### Biaxial strain in the (010) plane as a handle on the volume per atom of Cd3PbTe2Se2 (Pm)

So, for Cd3PbTe2Se2 (Pm), we're looking for the biaxial strain in the (010) plane where the volume per atom comes out at 34.99 Å³, within 0.04 Å³. Each run is a PBE calculation in Quantum ESPRESSO 7.5. Our options for the calculation are -2.4, -1.6, -0.8 and 0 %. Any answer has to be one of these.

First we try 0 %, which gives 35.28 Å³. Here is the reasoning. The value is too high, and stretching a crystal usually gives it more volume. Following that, we pick -1.6 % and get 34.71 Å³. If the change were linear, the target would be at about -0.81 %. Nearest to that is -0.8 %, and the run there gives 35.00 Å³. So we are within the tolerance of the target and can stop here.